Find, among 13 crystals that contain silver, one with a formation energy of −0.7839 eV/atom within 0.0400 eV/atom. Each candidate is calculated in turn with PBE in CP2K.

Each candidate's mean atomic mass is available from the start:

<table>
<tr><th>candidate</th><th>structure</th><th>mean atomic mass (u)</th></tr>
<tr><td>NbAg2BiO6</td><td>R-3</td><td>61</td></tr>
<tr><td>Ag2As2Te3S3</td><td>Cm</td><td>84</td></tr>
<tr><td>MgAg</td><td>R-3m</td><td>66</td></tr>
<tr><td>Al3AgSn</td><td>Cm</td><td>62</td></tr>
<tr><td>AgPt</td><td>CsCl type</td><td>151</td></tr>
<tr><td>CuAg3O2</td><td>R-3m</td><td>70</td></tr>
<tr><td>Ga2CoAg</td><td>Amm2</td><td>77</td></tr>
<tr><td>CoAgO2</td><td>P6_3/mmc</td><td>50</td></tr>
<tr><td>Ni3Ag2Sn2</td><td>C2/m</td><td>90</td></tr>
<tr><td>AgPtRu4</td><td>P4/mmm</td><td>118</td></tr>
<tr><td>CaAg4Bi2</td><td>R-3m</td><td>127</td></tr>
<tr><td>AgSbTe2</td><td>R3m</td><td>121</td></tr>
<tr><td>Al4Ni2AgRu</td><td>R-3m</td><td>54</td></tr>
</table>

Earlier results for crystals that contain silver show that a higher mean atomic mass mostly goes with a higher formation energy. This guides the choice.

The search begins with AgSbTe2, giving 0.0105 eV/atom. To bring the value down, we choose a lower mean atomic mass. Ga2CoAg has 77 u and gives 0.0578 eV/atom. Ga2CoAg goes the wrong way, contrary to the rule of thumb. So mean atomic mass is not the whole story. We go on. Since the value is too high, CoAgO2 follows, its mean atomic mass being lower at 50 u. It yields −0.7843 eV/atom. Its value matches −0.7839 eV/atom within the tolerance, so this is the crystal looked for.